Candidates from a set of 15 crystals that contain magnesium are calculated one at a time with PBEsol in GPAW, until one shows a formation energy of −0.674 eV/atom within 0.070 eV/atom. The table collects the mean atomic mass of the candidates, which we know before starting.

```
candidate,structure,mean atomic mass (u)
Mg2ZnO3,I4/mmm,27.00
MgZnCd2O4,Pm,47.31
Mg6ZnO7,C2/m,23.09
KLiMgTe2,I-4m2,65.11
MgZnHg2Se4,Pmm2,100.84
Mg2ZnGeO4,P4mm,31.33
MgZnCdHgS4,P3,66.37
Mg3SeS2,I-4m2,36.00
MgSn3S4,Pm-3m,63.58
Mg3Zn6Cd3Se8S4,Cm,65.10
Mg2ZnCdS2O2,Pm,40.31
Mg3Cd5Hg2Se8S2,Pm,86.60
MgCd2Se3,P3m1,81.01
MgZn2CdSe4,Cm,72.92
Mg5Ag3,Amm2,55.64
```

For crystals that contain magnesium, earlier results link a higher mean atomic mass to a higher formation energy in most cases, which directs the search. A first calculation for MgZnHg2Se4 gives −0.568 eV/atom. The value exceeds the target, and we choose Mg3Cd5Hg2Se8S2, whose mean atomic mass is lower at 86.60 u. It gives −0.700 eV/atom. With this result, the search finds the crystal that matches the target of −0.674 eV/atom.